We want to find the pressure at which the lattice parameter a of In4NiCu7 (P-3m1) reaches 4.2154 Å, within 0.0070 Å. To answer this, we run PBEsol calculations in VASP 6.6.1. Keep in mind that runs are possible at 0, 4, 8, 12 and 16 GPa and at no other settings.

The first run, at 0 GPa, gives 4.2928 Å.

We know that pressure usually shortens the lattice parameters. With the current value too high, this points to 4 GPa as the next setting, and the run there gives 4.2537 Å.

Fitting a straight line to the last two points, we expect the target at roughly 7.9 GPa. The closest available choice, 8 GPa, yields 4.2189 Å.

That lies close enough to the target of 4.2154 Å, and the search is complete after three runs.